This search looks for the share of Pt replaced by Ag at which the mean nearest-neighbour distance of Pt (fcc) comes to 2.8946 Å, within 0.0090 Å. Each run uses PET-MAD-S 1.6 in UPET. Only the values 0, 25, 50, 75 and 100 % can be sampled in the calculations.

A first run at 25 % yields 2.8089 Å. The result is below the target. A single run cannot show the direction, so the next run is at 75 %. It gives 2.8692 Å.

A linear estimate from the last two runs puts the target near 96 %. The closest setting is 100 %. It gives 2.9121 Å. No setting meets the target. The settings 75 % and 100 % are neighbours, and the target of 2.8946 Å lies between their results. Neither result is within the tolerance. The closest is 100 %, with 2.9121 Å. A straight line between the two results reaches the target at about 90 %.